# Finding the share of Se replaced by S that gives HgSe (wurtzite) the lattice parameter c we want

At what share of Se replaced by S does the lattice parameter c of HgSe (wurtzite) reach 6.74 Å, to within 0.01 Å? In this example we answer that question with LDA calculations in CP2K 2026.2. Each calculation has to use one of the settings listed here: 0, 25, 50, 75 and 100 %.

At 75 %, the first run comes out at 6.81 Å.

We are above the target, and we cannot tell from one result which way to go. A run at 25 % gives 6.97 Å.

Using a linear estimate based on the last two runs, the target should lie at about 97 %. We try 100 %, the nearest available setting, which gives 6.74 Å.

This is near enough to 6.74 Å, so we stop after three runs.